The task is to find, among 9 crystals that contain zirconium, a crystal with a density of states near the Fermi level of 0.80 states/eV per atom, to within 0.03 states/eV per atom, calculating one candidate at a time with rSCAN in GPAW. The starting point is a set of structures relaxed with PBEsol, a different method from the one behind these results.

To guide the choice, this is the mean atomic mass of every candidate, already known:

| candidate | mean atomic mass (u) |
|---|---|
| ZrTiSe4 (I-4m2) | 75.83 |
| ZrZnCu2 (Heusler) | 70.92 |
| ZrPtGe2 (Pmn2_1) | 107.89 |
| ZrHfN2 (P-6m2) | 74.43 |
| ZrZn2In (P4/mmm) | 84.20 |
| ZrZn2Ga (P4/mmm) | 72.93 |
| ZrZn2Al (P4/mmm) | 62.24 |
| BaLu2Zr (P-6m2) | 144.62 |
| Zr4AlIn (P-6m2) | 84.45 |

For crystals that contain zirconium, earlier results show that the mean atomic mass and the density of states near the Fermi level mostly rise together, with a higher mean atomic mass going along with a higher density of states near the Fermi level, and that guides the search.

1. We start with ZrZn2Ga, and its density of states near the Fermi level comes out as 0.29 states/eV per atom.
2. Since that is too low, ZrPtGe2, with a higher mean atomic mass of 107.89 u, is next. Result: 0.37 states/eV per atom.
3. We're below the target, so we pick BaLu2Zr, whose mean atomic mass of 144.62 u is higher. That gives 1.04 states/eV per atom.

If you put the results up on the board next to the rule that guided the search, they say the mean atomic mass of the crystal we are looking for ought to lie between 107.89 u and 144.62 u. When we check the candidates we have not tried yet, though, none of them lands in that range. The nearest result was 1.04 states/eV per atom, which came from BaLu2Zr.